This section determines the biaxial strain in the (111) plane at which MnSi (P2_13) has a maximum atomic spin moment of 1.24 μB, to within 0.03 μB, using LDA calculations in CP2K 2026.2. All structures had first been relaxed using PBE. I could run the calculations only at the following settings: 0, +1, +2 and +3 %.

The first run, at 0 %, gave 1.10 μB. At the extreme setting used first, the result came out too low. This left settings on one side only, and the following run, at +2 %, gave 1.23 μB. The result meets the target of 1.24 μB within the tolerance, which ended the search after two runs.